**Search among crystals of the NiAs type for a target elastic constant C13**

A crystal with an elastic constant C13 of 189.22 GPa, to within 5.00 GPa, is to be found among 9 crystals of the NiAs type. Each candidate is calculated in turn with LDA in SIESTA.

Listed below, for each candidate, is the mean nearest-neighbour distance as obtained in earlier calculations.

| candidate | mean nearest-neighbour distance (Å) |
|---|---|
| PdTe | 2.7784 |
| HfN | 2.2351 |
| WN | 2.1676 |
| TaN | 2.1822 |
| CdSe | 2.8151 |
| PdS | 2.4874 |
| NbS | 2.4913 |
| AuSn | 2.8047 |
| NbN | 2.1876 |

Earlier results for crystals of the NiAs type show that those with a larger mean nearest-neighbour distance mostly have a lower elastic constant C13. This was used to guide the choice of candidates. First, TaN is calculated, giving an elastic constant C13 of 201.22 GPa. With the result too high, HfN is taken next, as its mean nearest-neighbour distance of 2.2351 Å is larger. It gives 151.32 GPa. A straight line through the last two results puts the target at a mean nearest-neighbour distance of about 2.1949 Å. Of the remaining candidates, NbN comes closest with 2.1876 Å, and it gives 191.74 GPa. The target of 189.22 GPa is matched within the tolerance by this crystal, and the search was closed after three runs.